Calculations with PBE in the unnamed plane-wave code are used to determine the isotropic strain at which TiO2 (anatase) reaches a volume per atom of 10.88 Å³, allowing a deviation of 0.05 Å³. Calculations are available only at -3, -2.4, -1.8, -1.2, -0.6 and 0 %, so the answer can be given only in terms of these settings.

The first run, at 0 %, gives 11.67 Å³. The value obtained so far is too high, and since a stretched lattice has more volume per atom, the next run was placed at −1.8 %, which gave 11.05 Å³. A linear estimate from the two latest runs gives about −2.29 % for the target, and the nearest available setting, −2.4 %, produces 10.85 Å³. The result is thus within the tolerance, which concludes the search after three runs.

The runs described above are collected in the table below, in the order in which they were carried out.

```
strain (%)  volume per atom (Å³)
0                          11.67
−1.8                       11.05
−2.4                       10.85
```